To find a Young's modulus of 80 GPa within 8 GPa among 16 crystals of space group Imma, candidates are calculated one at a time with SevenNet-0 in SevenNet 0.13.0. Previously calculated mean nearest-neighbour distances of the candidates are given in the table below.

```
candidate  mean nearest-neighbour distance (Å)
SrPbO3                                    2.26
ZrHfMn                                    2.70
BaZrTi2O7                                 2.04
WMoSi4                                    2.61
LaAlO3                                    2.03
BaPdS2                                    2.62
AlGaO3                                    1.86
CaTa2SnO7                                 2.08
HfMnW                                     2.70
HfMnCo                                    2.54
TiTaAl4                                   2.74
TaNbC2                                    2.24
TiMnCo                                    2.45
BaPbO3                                    2.31
LiCuPd                                    2.60
TiMnZnO4                                  2.01
```

Previous results for crystals of space group Imma link a larger mean nearest-neighbour distance mostly to a lower Young's modulus, and the choice is based on this.

We start with HfMnCo, whose Young's modulus comes out as 107 GPa. Being too high, the result calls for a larger mean nearest-neighbour distance. BaPdS2, with 2.62 Å, gives 49 GPa. A straight line through the last two points gives a mean nearest-neighbour distance of about 2.58 Å. We take LiCuPd, whose mean nearest-neighbour distance of 2.60 Å is nearest among those left, and obtain 83 GPa. This crystal matches the target of 80 GPa within tolerance and is the one sought, found after three runs.